# Which pressure brings Zn4TeSe2S (Pmm2) to the wanted lattice parameter a

You wanted to know at which pressure Zn4TeSe2S (Pmm2) has a lattice parameter a of 3.979 Å, to within 0.007 Å. I ran PET-MAD-S 1.6 in UPET at several settings to find out. The setup allows runs at 0, 1, 2 and 4 GPa, but not at any other setting.

First I tried 4 GPa and got 3.958 Å. With the current value too low, and given that pressure usually shortens the lattice parameters, the sensible next step was 1 GPa. It produced 4.014 Å. Drawing a straight line through the last two results puts the target near 2.9 GPa, so I went to the closest setting, 2 GPa, and got 3.994 Å. Neither of the adjacent settings 2 GPa and 4 GPa gets within the tolerance, although 3.979 Å lies between what they give. The best of them is 2 GPa, with 3.994 Å. By linear interpolation the target would be reached at about 2.8 GPa, which is not one of the available settings.